## Selecting among crystals that contain tellurium by their band gaps

Among 12 crystals that contain tellurium, I look for a band gap of 0.6 eV within 0.1 eV. Each candidate is calculated in turn with HSE06 in VASP. All structures were relaxed with PBEsol prior to the calculations reported here. Each candidate's mean atomic mass is known in advance, as listed in the following table.

\begin{tabular}{lrr}
\hline
candidate & structure & mean atomic mass (u) \\
\hline
Zn2TeS & R3m & 72.6 \\
GeTe2O6 & P2\_1/c & 47.1 \\
Ge2SnTe2Se & P3m1 & 99.7 \\
Mg2HgTe2Se & P3m1 & 97.2 \\
Cd4TeS3 & P3m1 & 84.2 \\
MnZnTe2 & Pmmm & 93.9 \\
Ba2Ag2TeC & P-6m2 & 105.0 \\
Cd2TeS & R3m & 96.1 \\
HfTeHF & Pmmm & 81.5 \\
Cd3HgTeSe3 & P3m1 & 112.8 \\
Pb2TeSe & P4mm & 155.2 \\
Mg2HgTeSeS & Pm & 81.3 \\
\hline
\end{tabular}

Among crystals that contain tellurium, a higher mean atomic mass has mostly gone with a smaller band gap in earlier results, and I rely on this to choose among the candidates.

For the first candidate, Mg2HgTeSeS, the calculation gives 1.4 eV.

Since the value is too high, the next candidate should have a higher mean atomic mass. I take Cd2TeS (96.1 u), which yields 0.9 eV.

The last two results, joined by a straight line, place the target at a mean atomic mass of roughly 105.0 u. I take Ba2Ag2TeC, whose mean atomic mass of 105.0 u is closest, and obtain 0.4 eV.

A straight line through the last two results puts the target at a mean atomic mass of about 101.4 u. Of the remaining candidates, Ge2SnTe2Se (99.7 u) comes closest and gives 0.5 eV.

This crystal matches the target of 0.6 eV within the tolerance, so it is the one I was looking for. The search took four runs.